We look for the strain along [0001] under uniaxial stress that brings the density of Ti2GeC (P6_3/mmc) to 5.632 g/cm³, within 0.004 g/cm³, calculating each setting with r2SCAN in the unnamed code. We can only run the calculations at -1.5, -0.75, 0, +0.75 and +1.5 %.

At +1.5 %, the first result is 5.591 g/cm³. The value so far is too low. Since stretching a crystal usually lowers its density, we move to +0.75 %, which gives 5.612 g/cm³. From the last two runs, a linear estimate points to +0.04 %. Rounding to the nearest available setting, we run at 0 % and obtain 5.632 g/cm³. This meets the target of 5.632 g/cm³ within the tolerance. The search is complete.